**Finding the biaxial strain in the (001) plane that gives Ca3PCl3 (Pm-3m) a chosen minimum direct gap**

Using PBEsol in VASP 6.6.1, we look for the biaxial strain in the (001) plane that brings the minimum direct gap of Ca3PCl3 (Pm-3m) to 1.652 eV, with a tolerance of 0.010 eV. The available settings are limited to -3, -1.5, 0, +1.5 and +3 %.

Our first try is at +3 %, which gives 1.711 eV. The first run already used a setting at one end of the range, and its result came out too high. That leaves only the settings on one side, so the next run uses 0 %, which gives 1.657 eV. That is within the tolerance, so the search ends here.